Finding the biaxial strain in the (001) plane that gives SrRuO3 (I4/mcm) its wanted volume per atom

This search asks at which biaxial strain in the (001) plane SrRuO3 (I4/mcm) reaches a volume per atom of 12.298 Å³, within 0.020 Å³. VASP with PBE supplies the values. Only the settings -1, 0, +1 and +2 % are available for a run, and the search stays within them.

The first run, at 0 %, gives 12.433 Å³. The current result is too high. Since stretching a crystal usually gives it more volume, the next run moves to -1 %, which gives 12.288 Å³. The result falls within the tolerance, which completes the search.